## Identification of a crystal with a given electron affinity among films with (11-20) faces that contain antimony

Among 10 films with (11-20) faces that contain antimony, one with an electron affinity of 3.758 eV, within 0.010 eV, was sought. The electron affinity was calculated for one candidate at a time with VASP 6.6.1 at the HSEsol level. Structural relaxation had been performed with PBE before the calculations reported here. The candidates are listed below together with their band gap, taken from earlier calculations.

| candidate | crystal structure | film | band gap (eV) |
|---|---|---|---|
| GaInSbAs(11-20) | R3m | 8.8 Å | 1.3 |
| Ga2SbAs(11-20) | P3m1 | 8.4 Å | 1.6 |
| AlGaSbAs(11-20) | P3m1 | 8.4 Å | 1.6 |
| In3SbAsP(11-20) | P3m1 | 4.4 Å | 2.0 |
| Lu2Sc2BiSb2P(11-20) | – | 9 Å, P at the surface | 0.6 |
| Lu2Sc2BiSb2As(11-20) | – | 9 Å, As at the surface | 0.5 |
| GaInSb2(11-20) | P3m1 | 9.1 Å | 1.4 |
| In2SbAs(11-20) | P3m1 | 9.1 Å | 1.4 |
| InSb(11-20) | wurtzite | 4.7 Å | 2.0 |
| Al2SbAs(11-20) | P3m1 | 4.2 Å | 2.3 |

Since, for films with (11-20) faces that contain antimony, a larger band gap has mostly been accompanied by a smaller electron affinity in earlier results, candidates are chosen with this in view.

For InSb(11-20), calculated first, the result was 3.513 eV. A result below the target was obtained, so GaInSb2(11-20) was selected, having a smaller band gap of 1.4 eV. The calculation gave 3.765 eV. GaInSb2(11-20) gives 3.765 eV and thereby meets the target. The search was ended after two runs.